To find the share of N replaced by As at which BN (zinc blende) attains a density of 4.86 g/cm³, within 0.08 g/cm³, we performed a series of PET-OMAD-S calculations with UPET. Since runs are possible only at 0, 25, 50, 75 and 100 %, the answer is restricted to these values.

The search started from 75 %, which gives a value of 5.11 g/cm³.

The value is above the target, but a single point cannot reveal which way to move, so a further calculation at 50 % was performed. It gives 4.83 g/cm³.

This value lies within the tolerance, so the search was complete after two runs.